For GaBi (zinc blende), the mean nearest-neighbour distance is to be brought to 2.7668 Å, within 0.0040 Å, by choosing the pressure. Calculations with PBE in GPAW 26.7.0 at different settings settle the question. Here the available settings are 0, 1, 2 and 4 GPa, and results exist for no others.

We begin at 4 GPa and obtain 2.7075 Å. We know that pressure usually brings the atoms closer together. With the value so far too low, this tells us to continue with 1 GPa, and that run yields 2.7648 Å. The result agrees with 2.7668 Å to within the tolerance, and no further runs are needed.